Tuning the strain normal to the plane of InNi2SbO6 (R3) by biaxial strain in the (0001) plane

We search for the biaxial strain in the (0001) plane that brings the strain normal to the plane of InNi2SbO6 (R3) to -1.0 %. The tolerance is 0.2 %. All runs use PBEsol in the unnamed code. Runs are possible only at -2, -1, +1 and +2 %.

The first run, at -1 %, gives 1.2 %. So far the result is too high. Since a crystal that is stretched in a plane usually gets thinner across it, the next run uses +1 %. The result is -1.1 %. The result lies within the tolerance. No further runs are needed.